## Searching crystals of space group P4/mmm for a chosen lattice thermal conductivity at 300 K

We have 11 crystals of space group P4/mmm. We want one with a lattice thermal conductivity at 300 K of 2.5 W/(m K), give or take 0.4 W/(m K). Each candidate is calculated separately with PBEsol in VASP 6.6.1. For each candidate, the transverse speed of sound has been calculated before. These values are collected below.

```
candidate  transverse speed of sound (km/s)
K2PtCl4                               1.545
CaHgF4                                2.075
LuBi2IO4                              2.178
GaAlN2                                5.603
LuBi2BrO4                             2.178
CaMgS2                                4.146
CsMg4P3                               2.799
CsCd4P3                               1.796
LuBi2ClO4                             2.169
SrCaS2                                3.408
K2PdCl4                               1.746
```

The transverse speed of sound is a good guide here. For crystals of space group P4/mmm, earlier results show that a higher transverse speed of sound mostly means a higher lattice thermal conductivity at 300 K. We choose candidates with this in mind.

First we calculate K2PdCl4. The result is 0.6 W/(m K).

The value lies below the target. The next candidate should have a higher transverse speed of sound. CaHgF4 has 2.075 km/s, and it gives 2.6 W/(m K).

Here we have found the crystal we were looking for. No more candidates need checking.